The volume per atom of Al4NiPt2Ru (Cmmm) is to be brought to 13.75 Å³, within 0.01 Å³, by choosing the biaxial strain in the (010) plane. Each run is a PET-OMat-S calculation in UPET. Restrict the search to -2, -1, 0, +1 and +2 %, since these are the only settings at which runs can be carried out.

Starting at 0 %, the calculation gives 13.69 Å³.
The value so far is too low. Since stretching a crystal usually gives it more volume, the next setting to try is +1 %, which gives 13.75 Å³.
This falls within the tolerance, which ends the search.